The question was which of 13 crystals that contain sulfur came to a band gap of 0.84 eV, within 0.08 eV. Candidates were calculated one after the other with optB88-vdW in SIESTA. Structures used here came from an earlier relaxation with PBE.

Listed below is the mean atomic mass of each candidate, known in advance.

```json
[
  {"candidate": "La2MoSbS2", "structure": "P-4m2", "mean atomic mass (u)": 93},
  {"candidate": "HfW3S4O4", "structure": "Cmmm", "mean atomic mass (u)": 77},
  {"candidate": "MgCdC2S6", "structure": "R-3", "mean atomic mass (u)": 35},
  {"candidate": "MgHg3SeS3", "structure": "Pm", "mean atomic mass (u)": 100},
  {"candidate": "Ge3SeS5", "structure": "C2", "mean atomic mass (u)": 51},
  {"candidate": "SiGeTeS3", "structure": "P2", "mean atomic mass (u)": 54},
  {"candidate": "NaS", "structure": "P-62m", "mean atomic mass (u)": 28},
  {"candidate": "Zn5Se4S", "structure": "R3m", "mean atomic mass (u)": 67},
  {"candidate": "LiInS2", "structure": "R3m", "mean atomic mass (u)": 46},
  {"candidate": "Cd3CoS4", "structure": "Amm2", "mean atomic mass (u)": 66},
  {"candidate": "Co3Sn2S2", "structure": "R-3m", "mean atomic mass (u)": 68},
  {"candidate": "ZnHg4S5", "structure": "R3m", "mean atomic mass (u)": 103},
  {"candidate": "KNaH2S2", "structure": "Pccm", "mean atomic mass (u)": 21}
]
```

For crystals that contain sulfur, earlier results showed mean atomic mass and band gap moving in opposite directions: where the mean atomic mass was higher, the band gap was mostly smaller. The candidates were chosen accordingly.

Started with LiInS2, which gave 0.61 eV.

Result too low. Moved to a lower mean atomic mass with MgCdC2S6 (35 u): 0.87 eV.

That matched the target of 0.84 eV within the tolerance, and the search among crystals stopped here.